### Screening crystals that contain hafnium by formation energy

We searched 13 crystals that contain hafnium for one with a formation energy of −1.2689 eV/atom, within 0.1000 eV/atom, computing the formation energy of each candidate in turn with LDA in VASP.

The candidates and their known mean atomic mass are as follows.

| candidate | mean atomic mass (u) |
|---|---|
| Ba2HfTiO6 (P4mm) | 59.70 |
| HfVSi2 (Pmmm) | 71.40 |
| HfSnSe4 (P2/m) | 102.18 |
| HfVCN (R3m) | 63.86 |
| HfTa3C4 (Pmmm) | 96.17 |
| Hf2VIrO8 (Cmm2) | 60.68 |
| ZrHf5C3N3 (Cm) | 88.48 |
| Hf2Nb2C3N (R3m) | 74.10 |
| ZrHfNi2Sn2 (R3m) | 104.09 |
| Zr2HfS6 (P-3m1) | 61.48 |
| HfZn2Ge (P4/mmm) | 95.47 |
| Hf2Se3S (P3m1) | 104.33 |
| HfTiO4 (P-4m2) | 48.39 |

Among crystals that contain hafnium, a higher mean atomic mass has mostly gone with a higher formation energy in earlier results, and this guides which candidate to try.

For Hf2Nb2C3N, the first candidate, the formation energy is −1.1123 eV/atom.

This is too high, so we turned to a crystal with a lower mean atomic mass: HfVSi2, whose mean atomic mass is 71.40 u, gives −0.3801 eV/atom.

The outcome for HfVSi2 runs against the rule of thumb, showing that the mean atomic mass does not account for everything. The search continued. Since the result is too high, we chose Ba2HfTiO6, whose mean atomic mass is lower at 59.70 u, and obtained −3.6969 eV/atom.

A linear estimate from the last two results points to a mean atomic mass of about 68.26 u. Among those left, HfVCN (63.86 u) is closest, with a result of −1.2544 eV/atom.

The result falls within the tolerance, so this is the crystal the search was looking for.